For MgCdSe2 (I-42d), the thickness of a film with (110) faces is sought at which the minimum direct gap equals 2.17 eV, with a tolerance of 0.03 eV. The values are obtained from calculations with PBE+D3(BJ) in SIESTA 5.4.2. Prior to these calculations, the structures were relaxed with PBEsol. Results can be obtained at 4.2, 6.4, 8.5 and 10.6 Å, and at no other settings.

An initial calculation at 6.4 Å yields 2.29 eV.

This value is too high, and a single run does not indicate in which direction to proceed. A second run is therefore made at 10.6 Å, giving 2.17 eV.

The result is therefore close enough to the target of 2.17 eV, and the search ends after two runs.